This search looks for the strain along [11-20] under uniaxial stress that gives AlInP2 (R3m) a transverse strain of 0.52 %, within 0.06 %. All runs use LDA in the unnamed code. Calculations can be done for -2.4, -1.2, +1.2 and +2.4 % and for no other settings.

Starting point: -2.4 %. Result: 0.65 %. The result is too high. From physics, a crystal that is stretched in one direction usually shrinks across it. That points to +1.2 % as the next setting. +1.2 % gives -0.33 %. Bracketed by -2.4 % and +1.2 %. Next setting: -1.2 %, in between. Value: 0.33 %. The search ends without a match. Settings -2.4 % and -1.2 % bracket the target of 0.52 %. Neither is close enough. -2.4 % comes closest, with 0.65 %. Interpolating between the two gives about -1.9 %.

Below is the full list of runs, kept in the order they were made.

```
strain (%)  transverse strain (%)
-2.4                         0.65
1.2                         -0.33
-1.2                         0.33
```